We look for the strain along [0001] under uniaxial stress at which Zn4CdS5 (R3m) has a minimum direct gap of 1.685 eV, within 0.008 eV. The runs use PBEsol in SIESTA. The set of settings for which results can be obtained is limited to 0, +0.75, +1.5 and +2.25 %.

Starting at +2.25 % gives 1.625 eV. The first run used a setting at one end of the range, and its value was too low. Only settings on one side remain, so the next run uses +1.5 %. It gives 1.682 eV. This meets the target 1.685 eV within the tolerance. The search ends, having taken two runs.